### Screening crystals that contain tantalum by density of states near the Fermi level

We search 11 crystals that contain tantalum for a density of states near the Fermi level of 0.17 states/eV per atom within 0.03 states/eV per atom, computing one candidate at a time with r2SCAN in VASP. The structures come from an earlier relaxation with PBEsol, not with the method used here.

The mean atomic mass is known for all candidates and appears in the following table.

```
candidate      structure  mean atomic mass (u)
ScTaC2              R-3m                    62
Li2TaAgO4          P-6m2                    46
TaCo             WC type                   120
TaNb3N4            P-6m2                    64
TiTaCo2Rh2Ru2       Pmmm                    94
HfTa2O6           I4/mmm                    71
ZrHfTaN3            P3m1                    82
Zr2TaC2N           P-3m1                    67
TaNbRu2             P2/m                   119
TaIn2Ni           I4/mmm                   117
Ta2WMo              Immm                   160
```

For crystals that contain tantalum, previous calculations show that mean atomic mass and density of states near the Fermi level mostly rise together. A higher mean atomic mass thus points to a higher density of states near the Fermi level, and we choose accordingly. For Ta2WMo, the first candidate, you obtain 0.70 states/eV per atom. That is too high, so the next candidate has a lower mean atomic mass: TaIn2Ni, with 117 u. It gives 1.23 states/eV per atom. The result for TaIn2Ni moves away from the target, against the rule of thumb, so the mean atomic mass is not all that counts. The search continues. To bring the value down, you take Li2TaAgO4, with a lower mean atomic mass (46 u), and obtain 0.18 states/eV per atom. The value is close enough to 0.17 states/eV per atom, so this crystal is the answer.